# Determination of the share of Ga replaced by In at which Ga2TeS2 (I4_1md) attains a target refractive index

It was to be determined at which share of Ga replaced by In the refractive index of Ga2TeS2 (I4_1md) comes to 2.527 within 0.007. Calculations were performed with the unnamed code at the PBEsol level. For this search, computations are limited to the settings 0, 25, 50, 75 and 100 %.

Initially, 50 % was used, and 2.575 was obtained. With the value above the target and only one run available, a second point was required. At 0 %, 2.611 was obtained. The previous change increased the deviation from the target. The direction was therefore reversed, and a run at 75 % gave 2.522. The tolerance is met, and the search is concluded with three runs in total.